The uniaxial stress of FeNi7 (Cmmm) is to be brought to 6.00 GPa, within 0.70 GPa, by choosing the strain along [001] under uniaxial stress. PBEsol calculations in VASP are used. Calculations are available only at -2.4, -1.2, +1.2 and +2.4 %.

At −2.4 %, the first result is −8.10 GPa. The last result was too low. In general, more stretching needs more tensile stress. This led to −1.2 % as the next setting, with a result of −3.76 GPa. The last two runs define a straight line. It meets the target at about +1.5 %. The next run is at +1.2 %, the nearest setting. The result is 3.19 GPa. By a linear estimate, the target lies at about +2.2 %. The run is made at +2.4 %, the nearest possible setting. It yields 5.80 GPa. This is close enough to the target. The search took four runs in all.

All runs are given in the following table. They appear in the order in which they were made.

| strain (%) | uniaxial stress (GPa) |
|---|---|
| −2.4 | −8.10 |
| −1.2 | −3.76 |
| 1.2 | 3.19 |
| 2.4 | 5.80 |